**Biaxial strain in the (100) plane required for a target band gap in AlB3N4 (P-4m2)**

The question here is at which biaxial strain in the (100) plane the band gap of AlB3N4 (P-4m2) reaches 5.18 eV, within 0.01 eV. Calculations with PBE0@PBE in GPAW 26.7.0 are used to answer it. The crystal structures had been relaxed with PBEsol before these calculations were run. Only the settings -2.25, -1.5, -0.75 and 0 % can be used for the calculations.

Starting at 0 %, the calculation gives 5.29 eV. The starting setting sat at the edge of what is available, and the value it produced is too high. That leaves only settings on one side. Running -1.5 % next gives 5.16 eV. The results at -1.5 % and 0 % bracket the target. A run at -0.75 %, between them, gives 5.23 eV. No available setting meets the tolerance. The target of 5.18 eV lies between the results for the neighbouring settings -1.5 % and -0.75 %, but neither result is close enough. The nearer one is -1.5 %, at 5.16 eV. A straight line between the two results reaches 5.18 eV at about -1.29 %.